**Selecting among films that contain gold by their electron affinities**

Which of 11 films that contain gold reaches an electron affinity of 2.76 eV within 0.10 eV? I address this with PBE calculations in the unnamed code, one candidate after another. From earlier calculations, I have the following values of mean nearest-neighbour distance for the candidates.

| candidate | crystal structure | film | mean nearest-neighbour distance (Å) |
|---|---|---|---|
| AuGe2SbTe5(11-20) | P3m1 | 4.3 Å | 2.7226 |
| K6Au6Ge3Se8S4(010) | – | 10 Å, S at the surface | 2.5685 |
| AuPS4(100) | I-4 | 6.6 Å | 2.1191 |
| K6Au6Ge3Te4Se8(010) | – | 10 Å, Te at the surface | 2.6571 |
| CsAuBr3(100) | I4/mmm | 11.9 Å | 2.7545 |
| CsAu(110) | CsCl type | 12.4 Å | 3.7090 |
| Au4N3F3(100) | C2 | 17.9 Å | 2.0140 |
| RbAu(110) | CsCl type | 8.9 Å | 3.5931 |
| BaAu2PbO4(010) | C2/m | 7.6 Å | 2.0903 |
| CoAuSe2C2(010) | Pc | 5.6 Å | 1.9396 |
| K2Au2GeSe4(010) | Fddd | 14.0 Å | 2.6308 |

For films that contain gold, earlier results indicate that the electron affinity is mostly smaller where the mean nearest-neighbour distance is larger. This guides my choice. I start with AuPS4(100), whose electron affinity comes out as 5.12 eV. Since the value is too high, the next candidate should have a larger mean nearest-neighbour distance. I take RbAu(110) (3.5931 Å), which yields 2.80 eV. I therefore take this crystal as the one I was looking for, since its result meets the target within the tolerance. In total I made two runs.